## A screen of crystals that contain boron by minimum optical phonon frequency

In this part we want to find which of 12 crystals that contain boron has a minimum optical phonon frequency of 105.2 cm⁻¹, within 4.0 cm⁻¹. The minimum optical phonon frequency is calculated for one candidate at a time with PET-OMat-S in UPET 0.3.1. We start from the bulk moduli of the candidates, which were calculated before:

| candidate | structure | bulk modulus (GPa) |
|---|---|---|
| TiTa2VB4 | P2/m | 217.90 |
| B5Sb3As2 | Imm2 | 105.85 |
| CrNiB8 | P2/m | 248.32 |
| B3AsP2 | Pmm2 | 141.28 |
| B3AsPN | P3m1 | 165.21 |
| Sc6SiSnB | P-6 | 78.01 |
| InBPN | P3m1 | 121.78 |
| YSc4B2N7 | Cm | 117.41 |
| ScAlB2N4 | Pm | 169.16 |
| FeCoB | Amm2 | 234.20 |
| TiCrB | P-62m | 203.23 |
| MnIrB4 | Pmm2 | 276.74 |

Among crystals that contain boron, earlier results show that a higher minimum optical phonon frequency is mostly found where the bulk modulus is higher. This guided our choice. We started with B3AsPN, which gives 163.1 cm⁻¹. This is higher than we want, so we went to Sc6SiSnB, whose bulk modulus of 78.01 GPa is lower. We get 81.3 cm⁻¹. Following a straight line through the last two points, the target should be at a bulk modulus of roughly 103.49 GPa. B5Sb3As2 (105.85 GPa) is the closest remaining candidate, and it gives 103.0 cm⁻¹. That is close enough, so this is the one.